The lattice parameter a of Li2TaPO6 (P4/m) should come to 4.9850 Å, within 0.0040 Å. I search over the pressure, with MACE-MPA-0+D3(BJ) in MACE. My choice is limited to 0, 2, 4 and 8 GPa.

I begin with 0 GPa and get 5.0250 Å.

The value so far is too high. Since pressure usually shortens the lattice parameters, I moved to 4 GPa, which gave 4.9875 Å.

This is close enough to 4.9850 Å. The search ends after two runs.